At which biaxial strain in the (11-20) plane does MoP (WC type) have a mean nearest-neighbour distance of 2.455 Å, within 0.002 Å? To find out, we run PBEsol calculations in SIESTA 5.4.2 at several settings. Calculations are available only at -2, -1, 0, +1 and +2 %, so the answer has to be chosen from among these settings.

At +2 %, the first run gives a value of 2.465 Å.

As the value we have is too high, we use the fact that stretching a crystal usually moves its atoms apart to decide where to go next. This points to +1 %, for which the calculation gives 2.455 Å.

This meets the target of 2.455 Å within the tolerance, which ends the search.